# Work function as a selection criterion for films with (110) faces that contain cadmium

The aim is to identify which of 10 films with (110) faces that contain cadmium has a work function of 3.93 eV within 0.04 eV. Candidates are calculated one after another with PBEsol in Quantum ESPRESSO. Below, each candidate is listed with its mean nearest-neighbour distance from earlier calculations.

```
candidate	crystal structure	film	mean nearest-neighbour distance (Å)
ScCd(110)	CsCl type	14.8 Å	3.0039
Zn2CdAgPt4(110)	–	8 Å, Ag at the surface	2.6188
Cd(110)	I4/mmm	13.6 Å	2.8986
Zn2InCdPt4(110)	–	8 Å, In at the surface	2.6563
Cd2SeS(110)	P4/mmm	11.1 Å	2.6875
Mg2CdAu(110)	Heusler	9.4 Å	2.8215
CdO(110)	–	8 Å, Cd at the surface	2.2834
ZnCdO2(110)	P4/mmm	4.5 Å	2.1386
LiCdAg2(110)	P4/mmm	4.5 Å	2.7880
LiZn2CdPt4(110)	–	8 Å, Li at the surface	2.6003
```

In earlier results for films with (110) faces that contain cadmium, the work function is mostly smaller when the mean nearest-neighbour distance is larger. The selection of candidates is based on this.

The calculation of Cd(110) is carried out first and gives 4.01 eV. A larger mean nearest-neighbour distance is sought in the next candidate because the last result lies above the target. This leads to ScCd(110), with 3.0039 Å, which gives 3.95 eV. The target is thereby met within the tolerance, and this crystal is taken as the one looked for.